# Choosing biaxial strain in the (001) plane to set the static permittivity of Cs2NaInCl6 (Fm-3m)

Question: what biaxial strain in the (001) plane gives Cs2NaInCl6 (Fm-3m) a static permittivity of 8.27, within 0.06? The runs below use PBEsol as implemented in VASP. I can run calculations only at the following settings: -1.6, -0.8, 0, +0.8 and +1.6 %.

Run one, at 0 %: 8.58. That is too high, and one run does not show which way to go, so I try +0.8 %. It gives 9.03. From a straight line through the last two points, the target lies at roughly −0.55 %. I use −0.8 % and get 8.29. That is within the tolerance, so the search ends here.